# Searching films with (001) faces for a given ionisation energy

We look among 13 films with (001) faces for one whose ionisation energy equals 7.220 eV to within 0.100 eV. Each candidate in turn receives a PBE calculation in GPAW 26.7.0. Previous calculations provide the band gap of all candidates, and the following table summarizes them.

| candidate | crystal structure | film | band gap (eV) |
|---|---|---|---|
| CsGaS2(001) | C2/c | 16.6 Å | 2.7 |
| BiSeCl(001) | Pnma | 11.7 Å | 1.7 |
| Ta3N5(001) | Cmcm | 10.3 Å | 1.2 |
| TiO2(001) | C2/m | 12.7 Å | 2.5 |
| ZnBi(001) | Pbca | 8.5 Å | 0.3 |
| Ti3S2O4(001) | – | 7 Å, S at the surface | 1.1 |
| PbS(001) | rock salt | 12.0 Å | 1.3 |
| NaI(001) | rock salt | 12.8 Å | 3.7 |
| Si(001) | diamond | 13.7 Å, H-capped | 1.0 |
| Ge(001) | diamond | 4.3 Å, H-capped | 2.0 |
| HfO2(001) | P2_1/c | 10.5 Å | 4.3 |
| MgTiO3(001) | C2/m | 17.8 Å | 2.2 |
| Mg2ZnO3(001) | Immm | 13.6 Å | 1.4 |

Within films with (001) faces, a crystal with a larger band gap mostly also has a higher ionisation energy, according to earlier results. The choice of the next candidate rests on this. The first candidate is Mg2ZnO3(001), and its ionisation energy comes out as 4.396 eV. We are below the target and move to HfO2(001), whose band gap of 4.3 eV is larger. This gives 7.171 eV. With this crystal the search reaches its goal. It takes two runs in all.